A crystal with the wanted formation energy among crystals of space group R-3m

Task: among 11 crystals of space group R-3m, locate one whose formation energy lies within 0.04 eV/atom of -0.22 eV/atom. Each candidate gets its own PBE calculation in CP2K 2026.2. Below, the table gives each candidate with its mean nearest-neighbour distance from earlier calculations.

| candidate | mean nearest-neighbour distance (Å) |
|---|---|
| Li4PCl | 2.46 |
| AlAg | 2.81 |
| TiW4 | 2.73 |
| Ni4SiGe | 2.31 |
| InAgS2 | 2.71 |
| CuPt | 2.68 |
| YTaS2 | 2.59 |
| ScCuTe2 | 2.90 |
| Ti5C2N3 | 2.13 |
| HgPbTe2 | 3.15 |
| Hf3Ge3N8 | 2.00 |

Within crystals of space group R-3m, earlier results show that a larger mean nearest-neighbour distance mostly means a higher formation energy. The search relies on this rule for these crystals only.

The calculation for Li4PCl, our first pick, gives -1.00 eV/atom. That is too low, so we move to a crystal with a larger mean nearest-neighbour distance: ScCuTe2, at 2.90 Å. It gives -0.65 eV/atom. Below target, so a larger mean nearest-neighbour distance is next: HgPbTe2 (3.15 Å) gives -0.19 eV/atom. That settles it. This crystal is the one sought, found after three runs.